The goal is a band gap of 3.406 eV, within 0.100 eV. We test 14 crystals of space group I-4m2 one by one, using PBE in VASP. The table lists the formation energy of each candidate, taken from earlier calculations.

| candidate | formation energy (eV/atom) |
|---|---|
| InPb | 0.11 |
| YGeSbS4 | -0.80 |
| Si9Sn | 0.06 |
| HfSi4Ge5 | 0.17 |
| B3PN2 | -0.50 |
| Ti3Pt3SiGe2 | -0.89 |
| CsRbSnBr2Cl4 | -1.46 |
| Ga5BiSb4 | -0.12 |
| ZrHfTi2O8 | -3.19 |
| MgZn4O5 | -1.67 |
| Al2Ga3Sb2As3 | -0.27 |
| Zr2TiSiO8 | -3.16 |
| NaAlH4 | -0.05 |
| Ti2Mo2CN | -0.61 |

The choice follows a trend from earlier results for crystals of space group I-4m2: where the formation energy is higher, the band gap is mostly smaller.

The search begins with Ti3Pt3SiGe2, which gives 0.873 eV. Below the target, the search moves to a lower formation energy and takes Zr2TiSiO8 (-3.16 eV/atom). This gives 3.505 eV. It meets the target within the tolerance. The search ends after two runs.